The question is which of 15 crystals that contain scandium reaches a mean nearest-neighbour distance of 1.8687 Å, with a tolerance of 0.0300 Å. Candidates are calculated individually with r2SCAN in VASP. Each candidate's mean atomic mass is known beforehand and is given in the table below.

| candidate | structure | mean atomic mass (u) |
|---|---|---|
| Sc2GeTe4 | I-4m2 | 96.1 |
| Sc2SnTe4 | I-4m2 | 102.7 |
| Sc6TlSnB2 | Fm-3m | 61.4 |
| ScP2 | P6/mmm | 35.6 |
| ScTi7 | P-6m2 | 47.5 |
| ScTe | P6_3/mmc | 86.3 |
| Y2ScIn3N6 | C2 | 54.3 |
| ScTiO3 | cubic perovskite | 28.2 |
| MgSc2Ga2 | P4/mbm | 50.7 |
| ScCdGe | P6_3mc | 76.7 |
| Y3ScIn2N6 | Pmmm | 52.1 |
| ScGaPt2 | Heusler | 126.2 |
| ScAl8Cu4 | I4/mmm | 39.6 |
| Sc5GaN6 | C2/m | 31.5 |
| ScAl3O6 | R3 | 22.2 |

Among crystals that contain scandium, a higher mean atomic mass has mostly gone with a larger mean nearest-neighbour distance in earlier results. The choice of candidates follows this trend.

The first candidate is Sc2GeTe4, with a mean nearest-neighbour distance of 2.9094 Å. The result is too high, so the next candidate has a lower mean atomic mass: ScAl3O6, at 22.2 u. It gives 1.8830 Å. The result matches the target of 1.8687 Å within the tolerance, so this crystal is the one sought.